### Choice of biaxial strain in the (0001) plane for a target density of ZrReMo2S8 (P3m1)

The aim is to find the biaxial strain in the (0001) plane at which the density of ZrReMo2S8 (P3m1) reaches 5.393 g/cm³, within 0.020 g/cm³. Calculations with PBE+D3(BJ) in GPAW 26.7.0 are used. Calculations are available only at -2.4, -1.2, 0, +1.2 and +2.4 %.

A first run at 0 % gives 5.503 g/cm³. As the value is too high and stretching a crystal usually lowers its density, the next run uses +1.2 %. The result is 5.389 g/cm³. This is within tolerance of the target, 5.393 g/cm³, and the search ends after two runs. An interpolation between runs gives about +1.16 % for exactly 5.393 g/cm³.